**Screening crystals that contain cadmium by volume per atom**

The aim is to find, among 13 crystals that contain cadmium, one with a volume per atom of 23.7 Å³, give or take 0.7 Å³. Candidates are calculated one by one with MACE-MPA-0 in MACE 0.3.16.

The mean atomic mass of each candidate is already known and is listed below.

<table>
<tr><th>candidate</th><th>structure</th><th>mean atomic mass (u)</th></tr>
<tr><td>CdHg</td><td>R-3m</td><td>156</td></tr>
<tr><td>ZnCdSe2</td><td>I-42d</td><td>84</td></tr>
<tr><td>Cd3HgTe4</td><td>P-43m</td><td>131</td></tr>
<tr><td>Zn2CdHgSe4</td><td>P3m1</td><td>95</td></tr>
<tr><td>MgCd3Se2S2</td><td>P3m1</td><td>73</td></tr>
<tr><td>CdCuO2</td><td>R3m</td><td>52</td></tr>
<tr><td>Cd2Ge2Sb3P</td><td>C2</td><td>96</td></tr>
<tr><td>Zn4CdSe5</td><td>R3m</td><td>77</td></tr>
<tr><td>Mg2CdO3</td><td>P-3m1</td><td>35</td></tr>
<tr><td>CdTiO3</td><td>I4/mcm</td><td>42</td></tr>
<tr><td>Ba2CdN2</td><td>I4/mmm</td><td>83</td></tr>
<tr><td>MnCdO2</td><td>R-3m</td><td>50</td></tr>
<tr><td>Zn3Cd5S8</td><td>Cm</td><td>63</td></tr>
</table>

The choice is guided by a trend seen earlier for crystals that contain cadmium: those with a higher mean atomic mass tend to have a larger volume per atom. Candidate one is Zn2CdHgSe4, and it gives 27.0 Å³. The result is above the target. Moving to a lower mean atomic mass, we try Ba2CdN2 (83 u), which gives 24.5 Å³. A linear estimate from the last two results points to a mean atomic mass of about 79 u. The closest remaining candidate is Zn4CdSe5 (77 u), which gives 24.9 Å³. Here the rule of thumb fails: Zn4CdSe5 lands further from the target. Mean atomic mass is clearly only part of the picture. The search continues. Since the value is too high, the next candidate is Zn3Cd5S8, with a lower mean atomic mass of 63 u. Its result is 23.8 Å³. This is the crystal we were looking for, found after four runs.